This example searches among 9 crystals that contain tantalum. The goal is a density of states near the Fermi level of 0.332 states/eV per atom, within 0.020 states/eV per atom. Each run calculates one candidate with PBEsol in Quantum ESPRESSO 7.5. Start with what is known. Earlier calculations give the following mean nearest-neighbour distances for the candidates.

| candidate | structure | mean nearest-neighbour distance (Å) |
|---|---|---|
| TaVSi2 | Immm | 2.50 |
| HfTa3Al2C2 | P3m1 | 2.35 |
| ZrTa2C3 | P-3m1 | 2.24 |
| Ta2WCN2 | P-6m2 | 2.18 |
| Ta3Cu4 | I4/mmm | 2.58 |
| TaN | wurtzite | 1.96 |
| TaNbGe2 | R-3m | 2.60 |
| TaNbC2 | Pmma | 2.22 |
| TaWMo2C4 | P3m1 | 2.19 |

What do earlier results tell us? For crystals that contain tantalum, the density of states near the Fermi level is mostly higher when the mean nearest-neighbour distance is larger. We pick candidates with this in mind.

The first candidate is Ta2WCN2. Its density of states near the Fermi level comes out as 0.272 states/eV per atom. The value is below the target. The next candidate should have a larger mean nearest-neighbour distance. We take TaNbC2, whose mean nearest-neighbour distance is 2.22 Å. The result is 0.384 states/eV per atom. Fit a straight line to the last two results. The target then lies at a mean nearest-neighbour distance of roughly 2.20 Å. So we take TaWMo2C4, whose mean nearest-neighbour distance is 2.19 Å. It gives 0.340 states/eV per atom. This crystal meets the target of 0.332 states/eV per atom. We stop after three runs.